Which of 8 crystals that contain aluminium has a minimum direct gap of 3.482 eV, within 0.090 eV? The minimum direct gap is calculated for one candidate at a time with PBE in VASP 6.6.1. Earlier calculations provide the formation energy of every candidate. The table shows them.

```
candidate   structure  formation energy (eV/atom)
Li3Al2GaO6       P31m                     −2.2872
CaLaAlO4         I4mm                     −3.1976
AlInO3         I4/mcm                     −2.1019
YAlSe3            R3c                     −1.2570
Al2InP3          Imm2                     −0.4920
LaSc2AlO6        P3m1                     −3.0228
AlGa3In2P6         Cm                     −0.3755
Al5AuS8         F-43m                     −0.9168
```

In crystals that contain aluminium, formation energy and minimum direct gap mostly move in opposite directions, according to earlier results. So a higher formation energy points to a smaller minimum direct gap. This guides the choice.

First comes YAlSe3, with a minimum direct gap of 1.484 eV. Since this falls short of the target, the search moves to a lower formation energy. CaLaAlO4 has −3.1976 eV/atom and gives 3.458 eV. This is the crystal that was sought. The search ends.